Out of 14 crystals of three elements, we want the one with a volume per atom of 17.4 Å³, give or take 0.6 Å³. Each candidate gets its own LDA run in SIESTA. What we know going in is the mean atomic mass of every candidate:

```
candidate         mean atomic mass (u)
NbW3S8 (P-6m2)                      75
HfSiO4 (F-43m)                      45
WMo3Te8 (Pmm2)                     124
AlAgO2 (R-3m)                       42
Zr2CN (C2/m)                        52
Cd6SeS5 (P3m1)                      76
Co2SeS (P3m1)                       57
TiPtSe4 (P2/m)                      93
TaBiSe4 (P2/m)                     118
TaNbTe8 (P422)                     129
WMo3O12 (Amm2)                      41
NaMgSb (P4/nmm)                     56
ReMoS4 (P-3m1)                      68
NiPtGe2 (Pmc2_1)                   100
```

Earlier results on crystals of three elements tell us something. Mean atomic masses and volumes per atom mostly rise together there. A higher mean atomic mass points to a larger volume per atom. That guides the search. Let's begin with WMo3Te8. We get 24.2 Å³. That's above the target. We go for a lower mean atomic mass: TiPtSe4, with 93 u. Result: 20.5 Å³. From the last two points, a straight line gives a mean atomic mass of roughly 67 u. ReMoS4 is closest among the rest, at 68 u. We get 16.5 Å³. A linear estimate from the last two results says: mean atomic mass near 74 u. The nearest candidate left is NbW3S8, with 75 u. Result: 17.1 Å³. Good. This is the crystal we wanted.